For ZrHf2TiO8 (Cm), the aim is a minimum direct gap of 4.673 eV, within 0.006 eV. The pressure is varied, and each setting is calculated with HSE06 in VASP 6.6.1. Before these calculations, all structures had been relaxed with r2SCAN. No settings other than 0, 2, 4 and 8 GPa can be run.

The first setting tried is 0 GPa. It gives 4.635 eV.

The opening run, at an outermost setting, returned a value below the target. All remaining candidates lie on one side of it. The search continues with 4 GPa, which gives 4.704 eV.

Fitting a straight line through the last two runs suggests about 2.2 GPa. At 2 GPa, the nearest available setting, the value is 4.670 eV.

With this value the target is reached within the tolerance. The search is complete.